I look among 14 films that contain zinc for one with a maximum atomic spin moment of 6.730 μB, within 0.200 μB. Each candidate is calculated separately with PBE in VASP.

Before starting, I list the mean nearest-neighbour distance of the candidates, which earlier calculations have already provided.

```
candidate            crystal structure                     film  mean nearest-neighbour distance (Å)
MnZn3(0001)                   P6_3/mmc                    6.5 Å                                2.716
ZnCo(10-10)                  NiAs type                    4.5 Å                                2.407
MnZn2Ni3(110)                        –  12 Å, Mn at the surface                                2.499
MnZn3O4(10-10)                       –  11 Å, Mn at the surface                                1.965
Zn2CoAu(110)                    P4/mmm                    4.4 Å                                2.500
ZnFeNiSn(110)                     P4mm                    4.3 Å                                2.484
MnZnNi2(110)                         –   8 Å, Mn at the surface                                2.494
Mg3Zn2Cu3O8(100)                     –   8 Å, Cu at the surface                                2.078
Zn3CuO4(10-10)                       –  11 Å, Cu at the surface                                1.939
MnZnTe2(10-10)                       –  11 Å, Te at the surface                                2.834
GdZn(110)                    CsCl type                    7.7 Å                                3.073
Zn2NiO3(110)                         –  10 Å, Ni at the surface                                1.926
ZnAl3FeNi3(110)                   P4mm                    4.1 Å                                2.466
Mn3Zn3Te4Se2(10-10)                  –  11 Å, Se at the surface                                2.782
```

Earlier results for films that contain zinc show that those with a larger mean nearest-neighbour distance mostly have a larger maximum atomic spin moment. I use this to choose the next candidate.

My first calculation is for ZnFeNiSn(110), which gives 2.531 μB. I need a higher value, so I go to a crystal with a larger mean nearest-neighbour distance. For GdZn(110), with 3.073 Å, I get 6.862 μB. This is the crystal I was looking for, so the search ends after two runs.